At which share of Si replaced by Ge does the density of Si (Ia-3) reach 2.4 g/cm³, within 0.2 g/cm³? We answer this with Tersoff calculations in LAMMPS 22 Jul 2025. The available settings are 0, 37.5, 50, 87.5 and 100 %. No other settings can be run.

We start at 37.5 %. The result is 3.9 g/cm³. The result exceeds the target. With one point the direction is unknown, so we try 87.5 %, which gives 5.4 g/cm³. The last step went the wrong way. The next run is at 0 %, on the other side. It gives 2.5 g/cm³. This lies within the tolerance. The search stops here, after three runs.